Target strain normal to the plane of Al2Ga3SbAs4 (R3m) by varying the biaxial strain in the (0001) plane

At which biaxial strain in the (0001) plane does the strain normal to the plane of Al2Ga3SbAs4 (R3m) reach −0.67 %, within 0.07 %? Calculations with PET-MAD-S 1.6 in UPET 0.3.1 answer this. The possible settings are -1.6, -0.8, +0.8 and +1.6 %, and no others.

The run at −0.8 % comes first and gives 0.38 %.

The value so far is too high. Since a crystal that is stretched in a plane usually gets thinner across it, the next setting is +0.8 %, which gives −0.36 %.

A straight line through the last two runs reaches the target near +1.47 %. The nearest available setting, +1.6 %, gives −0.71 %.

This lies close enough to the target of −0.67 %, and the search is complete after three runs.